Among 8 crystals that contain strontium, we want one whose minimum direct gap comes to 2.7 eV, within 0.1 eV. The calculations use mTASK in VASP, one candidate at a time. A different method, r2SCAN, was used earlier to relax the crystal structures.

For every candidate, the mean atomic mass is known in advance:

| candidate | mean atomic mass (u) |
|---|---|
| SrCaSn2O6 (P4/mmm) | 46.1 |
| Sr2CdSe2F2 (P-4m2) | 69.1 |
| SrBi2S6 (P-31m) | 77.5 |
| SrMoO4 (I4_1/a) | 41.3 |
| SrBi2O6 (P-31m) | 66.8 |
| SrCaZr2O6 (P4/mmm) | 40.6 |
| Sr2TaAlO6 (Fm-3m) | 47.9 |
| Sr2AuAs (Heusler) | 111.8 |

Here is a helpful pattern from earlier results: among crystals that contain strontium, the minimum direct gap mostly falls as the mean atomic mass rises. So we let the mean atomic mass guide our choice. For SrBi2S6, the first one we try, the minimum direct gap is 0.8 eV. Since the result is too low, the next candidate should have a lower mean atomic mass. We take Sr2TaAlO6 (47.9 u) and get 4.9 eV. A straight line through the last two results puts the target at a mean atomic mass of about 63.8 u. Of the crystals left, SrBi2O6 comes nearest, with 66.8 u, and it gives 2.7 eV. The result for SrBi2O6 is 2.7 eV, which meets the target. We can stop here, after three runs.